# Searching among films with (001) faces for a chosen surface energy

Here we search 8 films with (001) faces for a surface energy of 0.7 J/m², allowing 0.1 J/m². The calculations use PBEsol in VASP and treat one candidate at a time.

Before starting, it helps to recall the mean nearest-neighbour distance of the candidates, known from earlier calculations:

```
candidate      crystal structure    film  mean nearest-neighbour distance (Å)
LaS(001)               rock salt  14.5 Å                               2.8510
Pb(001)                      fcc   7.4 Å                               3.4532
OsO2(001)                 rutile   9.6 Å                               1.9098
NbC(001)               rock salt   8.9 Å                               2.1280
Ni2Cu2Ru(001)               C2/m  12.2 Å                               2.4620
Co3Pd2(001)                 C2/m  12.3 Å                               2.4592
NbIrSi(001)                 Pnma   7.3 Å                               2.4645
SiO2(001)                 rutile   9.4 Å                               1.7203
```

The choice is guided by what earlier results show for films with (001) faces. Within this group, a larger mean nearest-neighbour distance mostly comes with a lower surface energy.

For SiO2(001), the first crystal we calculate, the surface energy is 2.9 J/m².

This is too high, so we turn to a crystal with a larger mean nearest-neighbour distance: LaS(001), whose mean nearest-neighbour distance is 2.8510 Å. It gives 0.7 J/m².

This is close enough to the target, so we have found the crystal in question.